## Finding the pressure that gives HfTa3O8 (R-3) a target lattice parameter c

The question addressed here is what pressure gives HfTa3O8 (R-3) a lattice parameter c of 8.476 Å, to within 0.005 Å. Each step is a calculation with PBEsol, carried out in VASP. The available settings are limited to 0, 1.5, 3 and 4.5 GPa.

The search begins at 3 GPa, which yields 8.409 Å.

The current value is too low, and pressure usually shortens the lattice parameters. The search therefore continued with 0 GPa, which produced 8.475 Å. The result falls within the tolerance, which completes the search.